For CoIrCl6 (single layer), the biaxial strain in its plane is varied until the mean nearest-neighbour distance equals 2.288 Å within 0.001 Å. Each run uses PBE in Quantum ESPRESSO. The settings at which a run can be performed are 0, +0.75, +1.5 and +2.25 %, and no intermediate values are available.

Starting point: 0 %, with a result of 2.282 Å. The current value is too low. Since stretching a crystal usually moves its atoms apart, the next run moves to +0.75 %, which gives 2.288 Å. The value is within the tolerance. The search ends.